Matching a desired volume per atom within crystals of space group P-42m that contain nitrogen

A volume per atom of 20.58 Å³, within 0.40 Å³, was sought among 14 crystals of space group P-42m that contain nitrogen by calculating one candidate at a time with PET-MAD-S 1.6 in UPET. The mean atomic mass of each candidate is already known and is listed below.

\begin{tabular}{lr}
\hline
candidate & mean atomic mass (u) \\
\hline
In4As2PN & 82 \\
Y2TiAlN4 & 39 \\
YAlGa2N4 & 39 \\
YGa6InN8 & 46 \\
Al5Ga2AsN8 & 29 \\
ScAl2GaN4 & 28 \\
ScAlGa2N4 & 33 \\
YScGa2N4 & 41 \\
ScGa6InN8 & 43 \\
Al5Ga2InN8 & 31 \\
AlGa6InN8 & 42 \\
AlGa2SbN4 & 43 \\
In4AsPN2 & 74 \\
Al2InBN4 & 29 \\
\hline
\end{tabular}

In the search, use was made of the tendency, seen in earlier results for crystals of space group P-42m that contain nitrogen, of a higher mean atomic mass to go mostly with a larger volume per atom.

The search was begun with AlGa2SbN4, for which 12.62 Å³ was obtained. Too low a result led to the choice of a crystal with a higher mean atomic mass, namely In4AsPN2 (74 u), which yielded 20.74 Å³. The search was accordingly concluded, this crystal being the one that was looked for.